### Finding a target density among crystals that contain nitrogen

Among 9 crystals that contain nitrogen, we look for one whose density is 3.70 g/cm³, to within 0.30 g/cm³. Each candidate is calculated separately with r2SCAN, using VASP. For every candidate the mean atomic mass is known in advance, as listed below.

```
candidate        mean atomic mass (u)
W6P5N (P-62m)                     106
Nb3CN2 (Immm)                      53
TiPtN2 (R-3m)                      68
YScN2 (C2)                         40
AlBPN (Cm)                         21
Zr5CN4 (I4/m)                      52
ScIn2N3 (P-3m1)                    53
AlGaAsN (R3m)                      46
TaMoN2 (Pmm2)                      76
```

To choose among the candidates, we use a trend seen in earlier results for crystals that contain nitrogen: those with a higher mean atomic mass mostly show a higher density. Our starting candidate is W6P5N. Its density turns out to be 12.75 g/cm³. That lies above the target, so we look for a lower mean atomic mass. The choice is YScN2, whose mean atomic mass is 40 u, and the result is 5.13 g/cm³. The last two results give a linear estimate. The target should lie at a mean atomic mass of about 28 u. Among those left, AlBPN is closest at 21 u. It yields 2.86 g/cm³. So the search ends without a match. Taking the results so far together with the rule that guided the search, the crystal we want should have a mean atomic mass between 21 u and 40 u, yet none of the candidates we have not tried falls in that range. The closest we came was AlBPN, at 2.86 g/cm³.